Screening crystals that contain calcium for a target density

For 11 crystals that contain calcium I look for a density of 7.543 g/cm³, allowing 0.200 g/cm³. The density is calculated in UPET 0.3.1 with PET-OMat-S, one candidate after another.

The mean atomic mass of each candidate is already known and is listed below.

| candidate | mean atomic mass (u) |
|---|---|
| CaPb2 (P6_3/mmc) | 151.49 |
| Ca4SiGe7 (R3m) | 58.07 |
| CaCo2S4 (spinel) | 40.88 |
| SrCa (R-3m) | 63.85 |
| CaSi2 (P4_332) | 32.08 |
| CaTl (CsCl type) | 122.23 |
| CaZn2BiAs (P3m1) | 90.95 |
| Ca2SnPb3Sb2 (P-4m2) | 133.00 |
| CaZnCr4S8 (F-43m) | 40.71 |
| CaYMg4 (P-6m2) | 37.70 |
| Ca2MgNiO6 (P4/mmm) | 25.91 |

The choice is guided by a trend seen earlier for crystals that contain calcium. Where the mean atomic mass is higher, the density is mostly higher as well.

I start with Ca4SiGe7 and obtain 3.972 g/cm³.

Since the result lies below the target, I choose a candidate with a higher mean atomic mass. It is CaTl (122.23 u), and the result is 6.815 g/cm³.

Drawing a straight line through the two latest results, I expect the target at a mean atomic mass of roughly 138.66 u. Among those left, Ca2SnPb3Sb2, at 133.00 u, is nearest, and I obtain 7.524 g/cm³.

This is the crystal I was looking for.